The question was which of 12 crystals of space group C222 had a volume per atom of 12.037 Å³, within 0.900 Å³. It was answered by HSE06 calculations in the unnamed plane-wave code, one candidate after another. The mean atomic mass was available for all candidates before the search and is shown in the following table.

```
candidate     mean atomic mass (u)
NbW2Si6                       69.9
Ti3SnO8                       32.5
Al5InAs6                      58.3
V2Zn5Al                       57.0
Mg4Cd5HgTe10                 106.8
Ti2NbSi4Ge2                   49.6
Ti2TaSi4Ge2                   59.4
Ti2VGe6                       64.7
Ti2NbGe6                      69.4
Ti2TaGe6                      79.2
TiSn3O8                       44.3
Mg2CdHg2Te5                  120.0
```

In earlier results for crystals of space group C222, those with a higher mean atomic mass mostly also had a larger volume per atom, and this trend guided the search.

1. The search started from Ti2TaSi4Ge2, which gave 14.600 Å³.
2. The result was above the target, and the next candidate was chosen with a lower mean atomic mass. This was Ti2NbSi4Ge2 (49.6 u), which gave 14.616 Å³.
3. The result for Ti2NbSi4Ge2 moved away from the target, against the rule of thumb, so the mean atomic mass was not all that mattered. The search continued. To bring the value down, a lower mean atomic mass was needed. TiSn3O8, with a mean atomic mass of 44.3 u, came next and gave 13.020 Å³.
4. A straight line through the last two results put the target at a mean atomic mass of about 41.0 u. Of the crystals left, Ti3SnO8 came nearest (32.5 u), and it gave 11.917 Å³.

The search ended here, since this crystal was the one being looked for.